### Which share of Zn replaced by Cd gives the wanted volume per atom for MgZn3O4 (Cmc2_1)

This search looks for the share of Zn replaced by Cd that gives MgZn3O4 (Cmc2_1) a volume per atom of 14.9 Å³. The tolerance is 0.1 Å³. Each run uses MACE-MPA-0 in MACE. The search is limited to 0, 16.7, 66.7, 83.3 and 100 %. Runs cannot be made at any other setting.

The opening run uses 66.7 %. It yields 14.5 Å³.

The value is too low. With only one run, the right direction is unclear. The second run, at 83.3 %, gives 15.1 Å³.

Settings 66.7 % and 83.3 % are adjacent. One result lies above 14.9 Å³ and the other below. Neither falls within the tolerance. The search stops here. The nearest result is 15.1 Å³, from 83.3 %. A straight-line estimate for the target is about 78 %.